The aim of this series is to determine at which biaxial strain in the (100) plane the density of Ge2N2O (Imm2) reaches 4.45 g/cm³, within 0.01 g/cm³. Calculations with r2SCAN+rVV10 in VASP are used to answer this. The runs are restricted to -1, 0, +1 and +2 %, and no other settings are available.

The initial run was made at 0 % and produced 4.62 g/cm³.

Because stretching a crystal usually lowers its density, a value that is too high indicates which side of the range to pursue. The run at +1 % was chosen on that basis and yields 4.54 g/cm³.

A straight line through the last two runs reaches the target at about +2.1 %. The nearest available setting is +2 %, which gave 4.45 g/cm³.

The result is within the tolerance, so no further runs are required.